**Choosing the biaxial strain in the (0001) plane for a wanted density of TiCrC2 (R-3m)**

Aim: find the biaxial strain in the (0001) plane at which TiCrC2 (R-3m) has a density of 5.788 g/cm³, within 0.010 g/cm³, using PBEsol in VASP. Settings are limited to -1.6, -0.8, 0, +0.8 and +1.6 %.

The search starts at 0 %, which gives 5.753 g/cm³.

The value so far is too low. Since stretching a crystal usually lowers its density, the next run uses −0.8 %, which gives 5.818 g/cm³.

The target of 5.788 g/cm³ falls between the results for −0.8 % and 0 %, and neither is close enough. The best available is −0.8 %, with 5.818 g/cm³. Interpolating linearly between the two gives about −0.43 %.